### Finding the biaxial strain in the (100) plane at which CoPdSi2 (P2_1) reached a chosen density

For CoPdSi2 (P2_1), the biaxial strain in the (100) plane was varied to bring the density to 7.10 g/cm³, within 0.01 g/cm³. Each run was a PBE calculation in CP2K 2026.2. For this question, the available settings were 0, +1, +2 and +3 %, and each run used one of these values.

The search began at 0 %, with a result of 7.29 g/cm³. At this point the value was too high. From physics, stretching a crystal usually lowers its density. Following this, +2 % was run next and gave 7.17 g/cm³.

From a straight line through the two most recent runs, the target lay at about +3.2 %. The next run was made at +3 %, the nearest available setting, and gave 7.10 g/cm³. As this was close enough to 7.10 g/cm³, the search was finished.